The task: find the strain along [100] under uniaxial stress that gives Ti4NbN5 (C2/m) a transverse strain of 0.4 %, within 0.1 %. We use PET-OMAD-S in UPET. Only the settings -2, -1, +1 and +2 % are available for a run, and the search stays within them.

The first run, at +2 %, gives -0.6 %. The current result is too low. Since a crystal that is stretched in one direction usually shrinks across it, the next run moves to +1 %, which gives -0.3 %. Drawing a straight line through the last two results, we expect the target at about -1.3 %. The closest setting we can use is -1 %, which yields 0.3 %. That is close enough to the target of 0.4 %, and the search ends here.

The next table sums up the runs in the order in which the text describes them.

```
strain (%)  transverse strain (%)
2                            -0.6
1                            -0.3
-1                            0.3
```